Which of the films that contain tin has the surface energy we are after?

Here the goal is a surface energy of 1.48 J/m², to within 0.05 J/m², and the candidates are 12 films that contain tin. Using PBEsol in VASP 6.6.1, we calculate them one at a time. Earlier calculations already give the mean nearest-neighbour distance of each candidate, as listed below.

| candidate | crystal structure | film | mean nearest-neighbour distance (Å) |
|---|---|---|---|
| SnAs(110) | rock salt | 8.1 Å | 2.721 |
| HfSnO4(001) | P2_1/c | 10.7 Å | 2.009 |
| WSnTe4(110) | Imma | 5.6 Å | 2.674 |
| VCo2Sn(110) | Heusler | 8.4 Å | 2.386 |
| Ni3Sn2Bi2(001) | C2/m | 15.7 Å | 2.598 |
| SnPbTeS(11-20) | R3m | 4.3 Å | 2.718 |
| Pt2Sn3(0001) | P6_3/mmc | 6.5 Å | 2.696 |
| Cs2SnI4Br2(110) | Imm2 | 13.2 Å | 2.993 |
| SnPbTe2(11-20) | R-3m | 9.0 Å | 2.983 |
| SnPb4Te5(11-20) | R-3m | 9.1 Å | 3.023 |
| CdSnBiSb(11-20) | R3m | 7.0 Å | 2.816 |
| SnPb2Te2Se(10-10) | P-3m1 | 11.5 Å | 2.976 |

Previous results give us a rule of thumb for films that contain tin. When their mean nearest-neighbour distance is larger, their surface energy is mostly lower, and this guides the choice. We start with Ni3Sn2Bi2(001), which comes out at 0.79 J/m². That is too low, so the next pick has a smaller mean nearest-neighbour distance: HfSnO4(001), at 2.009 Å. It gives 1.49 J/m². This is the crystal we were looking for.